At which pressure does the volume per atom of ZrTiNb2Si4 (Pmm2) come to 15.87 Å³, within 0.05 Å³? Calculations with PBE in VASP 6.6.1 are used to answer this. Calculations are available only at the following settings: 0, 2.5, 5 and 10 GPa.

The first run, at 0 GPa, gives 16.17 Å³. It is known that pressure lowers the volume per atom. With the current value too high, the next run therefore uses 5 GPa and returns 15.61 Å³.

A linear estimate from the last two runs puts the target at about 2.7 GPa. The closest setting available is 2.5 GPa, and it gives 15.88 Å³. This is within the tolerance, and the search ends after three runs.